The following runs, performed with PET-MAD-S 1.6 in UPET, seek the pressure that brings the lattice parameter a of TaSbO5 (I4mm) to 5.2868 Å, with a tolerance of 0.0010 Å. Calculations are available only at the following settings: 0, 2, 4 and 8 GPa.

The first run, at 0 GPa, gives 5.2960 Å. So far the result is too high. It is known that pressure usually shortens the lattice parameters. The search therefore moves to 2 GPa, which yields 5.2871 Å. This value meets the target of 5.2868 Å within the tolerance, which concludes the search.